At what strain along [111] under uniaxial stress does IrSb3 (Im-3) have a volume per atom of 25.22 Å³, within 0.01 Å³? Calculations with MACE-MPA-0+D3(BJ) in MACE answer this. The data cover the settings -1.6, -0.8, 0, +0.8 and +1.6 % and no others.

Starting at 0 % yields 25.07 Å³. At this point the value is too low. From physics, stretching a crystal usually gives it more volume, so +0.8 % comes next, with a result of 25.14 Å³. A straight line through the last two runs reaches the target at about +1.71 %. The nearest available setting is +1.6 %, which gives 25.22 Å³. That result meets the target of 25.22 Å³ within the tolerance, so no further runs are needed.